# Finding the biaxial strain in the (100) plane that gives PtRhMo2 (Pmm2) a chosen volume per atom

The question is at which biaxial strain in the (100) plane the volume per atom of PtRhMo2 (Pmm2) reaches 15.058 Å³. A tolerance of 0.020 Å³ is allowed. Calculations with MACE-MPA-0 in MACE answer it. Only the following settings can be computed: -1.6, -0.8, 0, +0.8 and +1.6 %.

At 0 %, the first run yields 14.983 Å³. The value so far is too low. We know that stretching a crystal usually gives it more volume. The next setting is therefore +1.6 %. It gives 15.240 Å³. The linear estimate from the last two runs is about +0.47 %. We run the nearest setting, +0.8 %. The result is 15.106 Å³. The settings 0 % and +0.8 % are neighbours. The target 15.058 Å³ lies between their results. Neither result is within the tolerance. The closest is +0.8 %, with 15.106 Å³. A straight line between the two results reaches the target at about +0.49 %.